The gap between filled and empty levels across point defects in crystals that contain scandium: looking for a given value

The goal is to find which of 10 point defects in crystals that contain scandium has a gap between filled and empty levels of 3.15 eV, within 0.20 eV. The gap between filled and empty levels is calculated with HSE06 in the unnamed plane-wave code, one candidate at a time.

Earlier calculations provide the distance to the site's neighbours of all candidates. These values are listed below.

| candidate | crystal structure | defect | mean distance to neighbours (Å) |
|---|---|---|---|
| Sc2Se3 | R-3 | Sn-doped, cell of 40 atoms | 2.81 |
| ScZrAgS4 | Imma | Cl-doped, cell of 28 atoms | 2.77 |
| CuScO2 | P6_3/mmc | S-doped, cell of 32 atoms | 2.11 |
| BaScCuSe3 | Cmcm | Cl-doped, cell of 36 atoms | 2.80 |
| Sc2S3 | Fddd | Y-doped, cell of 40 atoms | 2.69 |
| ScSiSe3 | – | Ge-doped, sheet, cell of 40 atoms | 2.35 |
| CaSc2O4 | Cmcm | In-doped, cell of 42 atoms | 2.28 |
| Sc6TeO12 | R-3 | Y-doped, cell of 38 atoms | 2.24 |
| Sc2Ge2O7 | C2/m | Si-doped, cell of 33 atoms | 1.64 |
| Sc4C3 | I-43d | Sb-doped, cell of 28 atoms | 2.18 |

Earlier results for point defects in crystals that contain scandium show a trend. Those with a larger distance to the site's neighbours mostly have a smaller gap between filled and empty levels. We use this to guide the choice.

For the first run, I chose In-doped CaSc2O4. Its calculated gap between filled and empty levels is 0.00 eV.

Since the value is too low, the search moves to a smaller distance to the site's neighbours. The next candidate is Si-doped Sc2Ge2O7, with 1.64 Å. It gives 6.48 eV.

I drew a straight line through the last two results. It meets the target at a distance to the site's neighbours of roughly 1.97 Å. S-doped CuScO2 is nearest to this, with 2.11 Å, and gives 3.26 eV.

This crystal meets the target. No further candidates need to be checked.